Screening lanthanum-doped crystals that contain oxygen for a target change in volume per atom

Among 12 lanthanum-doped crystals that contain oxygen, the aim is a change in volume per atom of 5.5 % within 0.2 %. Candidates are calculated one after another with MACE-MPA-0 in MACE. For each candidate, earlier calculations provide the distance to the site's neighbours:

```
candidate   crystal structure                      defect  mean distance to neighbours (Å)
BaTiO3                   Amm2  La-doped, cell of 30 atoms                             2.80
SrCaO4                     C2  La-doped, cell of 54 atoms                             2.49
BaZrO3                 I4/mcm  La-doped, cell of 30 atoms                             2.36
BaSnO3       cubic perovskite  La-doped, cell of 40 atoms                             2.83
MgZn3O4                  P3m1  La-doped, cell of 32 atoms                             2.26
Ba2NbRuO6               Fm-3m  La-doped, cell of 40 atoms                             2.81
Hf3TiO8                 I-42m  La-doped, cell of 24 atoms                             2.46
ZrO2                 I4_1/amd  La-doped, cell of 54 atoms                             2.35
Ba3ZrSn2O9             P4/mmm  La-doped, cell of 30 atoms                             2.90
MgZn2O3                    Cm  La-doped, cell of 36 atoms                             2.28
Sr2HfRuO6                C2/m  La-doped, cell of 40 atoms                             2.82
Y3TaO7                   Cmcm  La-doped, cell of 44 atoms                             2.56
```

Since earlier results for lanthanum-doped crystals that contain oxygen show a smaller change in volume per atom mostly where the distance to the site's neighbours is larger, the candidates are chosen with this in mind.

For La-doped BaTiO3, the first candidate, the result is −2.2 %. For La-doped MgZn2O3, chosen for its smaller distance to the site's neighbours of 2.28 Å after a result that was too low, the calculation gives 4.6 %. Too low. Moving to a smaller distance to the site's neighbours, the next choice is La-doped MgZn3O4 (2.26 Å), which yields 5.4 %. Since the result falls within the tolerance of the target, this crystal is the answer and the search ends.